**Screening crystals that contain gallium by band gap**

Which of 12 crystals that contain gallium has a band gap of 1.1 eV, within 0.1 eV? This is found by calculations with TPSS in VASP 6.6.1, one candidate at a time. For the structures, an earlier relaxation with PBEsol was used. For each candidate, the mean atomic mass is known in advance. The values are as follows.

\begin{tabular}{lrr}
\hline
candidate & structure & mean atomic mass (u) \\
\hline
LaGa2BiS6 & P4/mmm & 67.97 \\
Y3Ga2InN6 & Cm & 50.42 \\
Ga3InSbAs3 & Cm & 83.81 \\
ScAlGaInO6 & Cm & 35.25 \\
ZnGa2O4 & spinel & 38.40 \\
Al3Ga2InSb6 & Cm & 88.81 \\
Al4GaIn5P10 & Pm & 53.07 \\
AlGa2InSe6 & Cm & 75.51 \\
YScGaAu & F-43m & 100.14 \\
Ga5As3P2 & R3m & 63.53 \\
GaIn2Sb2As & Imm2 & 102.97 \\
Al4GaAs5 & R3m & 55.23 \\
\hline
\end{tabular}

For crystals that contain gallium, earlier results indicate that a higher mean atomic mass mostly goes with a smaller band gap. The candidates are chosen with this in mind.

The first choice is GaIn2Sb2As, with a result of 0.0 eV. This is too low. So a crystal with a lower mean atomic mass is taken next: Ga3InSbAs3, with 83.81 u. It gives 0.0 eV. Too low a value is found. Next comes Al4GaAs5, whose mean atomic mass is lower, at 55.23 u. The result is 1.4 eV. The last two results are joined by a straight line. It meets the target near a mean atomic mass of 61.35 u. So Ga5As3P2 is taken, at 63.53 u, and gives 1.1 eV. The target of 1.1 eV is met by this crystal. The search stops here.